The question here is which of 12 crystals that contain gold has a maximum zone-centre phonon frequency without LO shift of 94 cm⁻¹, within 20 cm⁻¹. The maximum zone-centre phonon frequency without LO shift is calculated with MACE-MPA-0 in MACE, one candidate at a time. We already know the mean atomic mass of all the candidates. They are listed here:

```
candidate           mean atomic mass (u)
AgAu3Pd4 (C2/m)                    140.6
Cd4CuAuSn4 (C2)                    118.5
LiMgAuSn (F-43m)                    86.7
CuAuSnBi (P2/m)                    147.1
Ba2Au3Bi3O8 (R32)                  101.3
Zr2AuSbO6 (P4/mmm)                  59.7
AuO2 (Fd-3m)                        76.3
InCuAu (P3m1)                      125.1
Au4TeSe5 (I4/m)                    131.0
Cu3AgAu2Sn2 (Amm2)                 116.2
SrAu2SnO4 (P-3m1)                   83.0
AuBi4 (P4/nbm)                     206.6
```

For crystals that contain gold, earlier results suggest that the mean atomic mass and the maximum zone-centre phonon frequency without LO shift mostly move in opposite directions: a higher mean atomic mass tends to mean a lower maximum zone-centre phonon frequency without LO shift. I chose the candidates with this in mind.

Starting with AuO2, the result was 489 cm⁻¹. Too high, so the search moved to a higher mean atomic mass. The next candidate, AgAu3Pd4 with 140.6 u, gave 173 cm⁻¹. From the two latest results, a straight line suggests a mean atomic mass of roughly 156.7 u. Among the remaining candidates, CuAuSnBi is closest with 147.1 u. Its result was 173 cm⁻¹. Since the result is above the target, I moved to a higher mean atomic mass and took AuBi4 (206.6 u), which gave 82 cm⁻¹. That matches the target of 94 cm⁻¹ within the tolerance, so this is the crystal I was looking for. It took four runs to find it.